For PbTiO3 (I4/m), we want the biaxial strain in the (001) plane that gives a volume per atom of 14.510 Å³ within 0.030 Å³. Calculations with PET-MAD-S 1.6 in UPET settle this. Keep in mind that runs can be done only at -1.5, -0.75, 0, +0.75 and +1.5 %.

Our first run is at 0 %. It yields 14.668 Å³. So far the result is too high, and stretching a crystal usually gives it more volume. That points to -0.75 % as the next setting. It gives 14.504 Å³. This is within the tolerance, so the search ends here.